The aim is to find the biaxial strain in the (0001) plane at which GaInTeSe (P-3m1) has a density of 5.339 g/cm³, within 0.010 g/cm³. The runs use MACE-MPA-0+D3(BJ) in MACE 0.3.16. Runs can be made at -1, 0, +1 and +2 % only.

The search starts at 0 %. This gives 5.482 g/cm³.
So far the value was too high. The search moved to +2 % because stretching a crystal usually lowers its density. This run gave 5.345 g/cm³.
The value is within the tolerance of the target, so the search stopped.